### Finding a target elastic constant C44 among crystals that contain potassium

We look for an elastic constant C44 of 15 GPa, within 3 GPa, among 10 crystals that contain potassium. Each candidate is calculated separately. The method is MACE-MPA-0, the program MACE. Earlier calculations give the formation energy of each candidate. The table below lists them.

| candidate | structure | formation energy (eV/atom) |
|---|---|---|
| K2TiSb2S6 | P-3 | −0.86 |
| K2Ca2AsP | P4mm | −0.83 |
| CsKI2 | P-3m1 | −1.63 |
| KSn2BiO6 | P4/mmm | −1.61 |
| KLiTi4O8 | F-43m | −2.82 |
| KLaHf2Se6 | P4/mmm | −1.37 |
| K2TaSbO6 | P4/mmm | −2.24 |
| KLaSn2O6 | P4/mmm | −2.27 |
| KLaTiRuO6 | P4/mmm | −2.52 |
| KGdTe2 | R-3m | −1.45 |

Among crystals that contain potassium, a higher formation energy mostly goes with a lower elastic constant C44. Earlier results show this. It guides our choice. We begin with K2TiSb2S6 and obtain 8 GPa. The result is too low. A crystal with a lower formation energy should help. We choose KLaHf2Se6, at −1.37 eV/atom, and get 15 GPa. So this is the crystal we were looking for.